Among 11 crystals of space group P-4m2, the workflow seeks one with a mean nearest-neighbour distance within 0.030 Å of 2.004 Å, calculating the mean nearest-neighbour distance with vdW-DF-cx in SIESTA for one candidate at a time. The mean atomic mass of each candidate is already known:

\begin{tabular}{lr}
\hline
candidate & mean atomic mass (u) \\
\hline
In2SbP & 95.59 \\
SiGe2Sn & 73.01 \\
VGe2Sn & 78.73 \\
ZrVO4 & 34.36 \\
Cu2NF & 40.02 \\
HfTi3O8 & 37.51 \\
In2SbAs & 106.58 \\
RbVCuN2 & 45.59 \\
AlIn2AuSb4 & 117.58 \\
HfSnC2 & 80.31 \\
Cd2TeSe & 107.85 \\
\hline
\end{tabular}

Among crystals of space group P-4m2, earlier results show that a higher mean atomic mass mostly goes with a larger mean nearest-neighbour distance. This guides the choice of candidates.

Run 1: HfSnC2, giving 2.180 Å.

Since the value is too high, the next candidate is VGe2Sn, whose mean atomic mass is lower (78.73 u). Result: 2.516 Å.

VGe2Sn runs against the heuristic: its result lies further from the target. Other factors than mean atomic mass matter, so the search continues. Next, with a lower mean atomic mass: ZrVO4 (34.36 u), giving 1.993 Å.

The target is met by ZrVO4 with 1.993 Å, after three runs.